The question is which share of As replaced by P gives K5AuAs2 (P6_3/mmc) a lattice parameter a of 5.627 Å, to within 0.004 Å, and it is answered by PBEsol calculations in VASP. Calculations are available only at 0, 25, 50, 75 and 100 %, so the answer has to be chosen from among these settings.

We begin at 25 % and obtain 5.674 Å.

This is too high, and with a single run it is not clear which way to go, so a second run is made at 0 %. It gives 5.696 Å.

Drawing a straight line through the last two results, we expect the target near 78 %. We therefore run at 75 %, the closest available setting, and obtain 5.629 Å.

With this result inside the tolerance, the search is finished.